Here we look for the thickness of a film with (100) faces at which the mean nearest-neighbour distance of TaNbN2 (Imm2) equals 2.12 Å, within 0.01 Å, based on SevenNet-l3i5 calculations in SevenNet. Runs are available only at the following settings: 4.4, 5.9, 7.4 and 8.9 Å.

The search starts at 8.9 Å, which gives 2.16 Å. Since the first value, taken at one end of the available settings, was too high, the remaining candidates all lie on a single side. Next comes 5.9 Å, and it gives 2.12 Å. That is within the tolerance, so the search ends here.